### Screening of crystals of space group P3m1 that contain selenium for a target band gap

The question addressed is which of 14 crystals of space group P3m1 that contain selenium has a band gap of 0.7 eV, within 0.1 eV. The band gap is calculated one candidate at a time with HSE06@PBE in GPAW. Relaxation of the crystal structures was carried out earlier with PBE+D3(BJ).

The table below lists the known mean atomic mass of each candidate.

| candidate | mean atomic mass (u) |
|---|---|
| Al6Ga2Te2Se3S3 | 55.60 |
| ZrHfSnSe6 | 95.81 |
| ZrHf2Se5S | 97.24 |
| ZrPtSe2S2 | 84.73 |
| Ga4In4Se5S3 | 76.83 |
| Ga2In2SeS3 | 68.03 |
| Sn5Se2S8 | 67.20 |
| Hf5Se8S2 | 105.89 |
| WTeSe | 130.14 |
| Sn5SeS9 | 64.07 |
| Al2Ga2Se3S | 57.80 |
| Zr5SeS9 | 54.91 |
| Al3Ga5Se6S2 | 60.47 |
| W3SnSeS7 | 81.14 |

Among crystals of space group P3m1 that contain selenium, a higher mean atomic mass has mostly been found together with a smaller band gap in earlier results. The choice of the next candidate is guided by this.

A first calculation was made for ZrPtSe2S2, giving 0.9 eV. Since the result was too high, ZrHf2Se5S was chosen next for its higher mean atomic mass of 97.24 u. A value of 1.1 eV was obtained. The result for ZrHf2Se5S moved away from the target, against the rule of thumb, so the mean atomic mass is evidently not all that counts. The search was continued. Since the result was too high, WTeSe was chosen next for its higher mean atomic mass of 130.14 u. A value of 0.7 eV was obtained. This crystal is therefore taken to be the one sought, and the search is concluded after three runs.